We look for the biaxial strain in the (100) plane that brings the mean nearest-neighbour distance of Cu4SiGeTe6 (Cm) to 2.571 Å within 0.001 Å, calculating with MACE-MPA-0 in MACE. We can perform runs at -2.4, -1.6, -0.8 and 0 %, but at no other settings.

Starting at 0 %, the result is 2.578 Å. Because stretching a crystal usually moves its atoms apart, a result that is too high tells us which side to search next. The protocol takes −1.6 % and obtains 2.563 Å. Assuming a straight-line dependence through the last two runs, the target would be met at about −0.75 %. At −0.8 %, the nearest available setting, the result is 2.571 Å. That is within the tolerance, and no further run is needed.